I wanted to find the share of Ti replaced by Zr at which the volume per atom of MgTi2O5 (Cmcm) reaches 12.29 Å³, within 0.10 Å³, using HSE06 calculations in the unnamed plane-wave code. Calculations can be carried out at 0, 25, 50, 75 and 100 % and at no other setting.

Starting point: 100 %, result 13.40 Å³.
Because the first result was too high at the extreme setting, only one side of the range is left to search. I took 75 % next and obtained 12.87 Å³.
From a straight line through the last two runs I expected the target near 48 %. The run at 50 %, the nearest setting, gave 12.33 Å³.
The result lies within the tolerance of the target, so no further runs are needed.